### Search for a chosen density of states near the Fermi level among films that contain titanium

A density of states near the Fermi level of 0.44 states/eV per atom, within 0.02 states/eV per atom, is sought among 10 films that contain titanium. Candidates are calculated one after another with PBE in VASP. Earlier calculations give the mean nearest-neighbour distance of each candidate. The table below lists them.

```
candidate       crystal structure                     film  mean nearest-neighbour distance (Å)
ScTiN2(010)                  Pmmn                    4.4 Å                                 2.09
LiTiO2(110)                P4/mmm                    8.4 Å                                 1.99
TiAl(110)                  P4/mmm                   10.0 Å                                 2.79
Ti5Al2Cu3(100)                  –   8 Å, Al at the surface                                 2.64
TiMo5(101)                 P4/mmm                    9.0 Å                                 2.62
TiPd3(0001)              P6_3/mmc                    4.5 Å                                 2.54
Hf2TiVSi4(100)                  –    7 Å, V at the surface                                 2.49
TiNbRu2(110)               P4/mmm                    8.7 Å                                 2.63
TiTaSi2(100)                 Immm                    3.6 Å                                 2.55
Ti3Al2Ga(001)                   –  14 Å, Al at the surface                                 2.78
```

The search was guided by earlier results for films that contain titanium. In these, the density of states near the Fermi level is mostly higher where the mean nearest-neighbour distance is larger.

The search starts with TiPd3(0001). The result is 0.95 states/eV per atom. This exceeds the target. LiTiO2(110) is chosen next, since its mean nearest-neighbour distance of 1.99 Å is smaller. The result is 0.27 states/eV per atom. The last two results define a straight line. It reaches the target near a mean nearest-neighbour distance of 2.13 Å. ScTiN2(010), with 2.09 Å, is closest. It yields 0.45 states/eV per atom. This crystal is the one sought. The search needed three runs in total.